The question addressed was which of 10 crystals of space group P-4m2 attains a bulk modulus of 114 GPa, within 8 GPa. The bulk modulus was calculated successively for single candidates, using rev-vdW-DF2 with CP2K. The candidates are listed below together with their volume per atom, taken from earlier calculations.

| candidate | volume per atom (Å³) |
|---|---|
| SnC3 | 10.5 |
| Hg2SeS | 28.7 |
| GaAlN2 | 11.2 |
| GeC3 | 8.7 |
| Cd2SeS | 27.7 |
| Zn2SeS | 21.7 |
| Si2GeC | 15.4 |
| SiC3 | 8.1 |
| Si2GeSn | 25.0 |
| GaInN2 | 13.9 |

In earlier results for crystals of space group P-4m2, candidates with a larger volume per atom mostly showed a lower bulk modulus. The search is directed accordingly. Si2GeSn was calculated first, yielding a bulk modulus of 61 GPa. Since the last result was too low, a candidate with a smaller volume per atom was taken. For Zn2SeS (21.7 Å³), 65 GPa was obtained. A result below the target was obtained, so Si2GeC was selected, having a smaller volume per atom of 15.4 Å³. The calculation gave 114 GPa. This crystal is therefore the one that was sought, and the search is ended.